### Screening crystals that contain nitrogen for a target density

The search covers 13 crystals that contain nitrogen, and ends when a candidate with a density of 12.78 g/cm³, within 0.30 g/cm³, is found. Each PBEsol calculation is done in Quantum ESPRESSO. Each candidate's mean atomic mass is available beforehand and is given in the table.

| candidate | mean atomic mass (u) |
|---|---|
| Sc2CuSnN4 (P-6m2) | 41.02 |
| TiNbCN (Cm) | 41.70 |
| Ga6PN5 (P3m1) | 43.28 |
| NbVCN (R3m) | 42.47 |
| Al7InN8 (P3m1) | 25.98 |
| YSc5N6 (C2/m) | 33.14 |
| GaIn3N4 (P-43m) | 58.78 |
| Ga3SbN4 (P-43m) | 48.37 |
| HfWN2 (C2/m) | 97.59 |
| Y3Sc2AlN6 (Cm) | 38.97 |
| Y2Sc3N5 (C2/m) | 38.27 |
| TaVCN (P3m1) | 64.48 |
| Nb2V2CN3 (P3m1) | 42.72 |

For crystals that contain nitrogen, previous results suggest that the density is mostly higher when the mean atomic mass is higher, and the candidates are chosen with this in mind.

The first calculation, for Al7InN8, gives a density of 3.92 g/cm³. As the result is too low, the search moves to a higher mean atomic mass, choosing TaVCN (64.48 u). This gives 10.84 g/cm³. Since this lies below the target, the next candidate is HfWN2, with a higher mean atomic mass of 97.59 u. It gives 15.07 g/cm³. The search ended without a match. Going by the results so far and the rule that guided the search, the wanted crystal should have a mean atomic mass between 64.48 u and 97.59 u, but none of the untried candidates falls within that range. The closest result was that of TaVCN, at 10.84 g/cm³.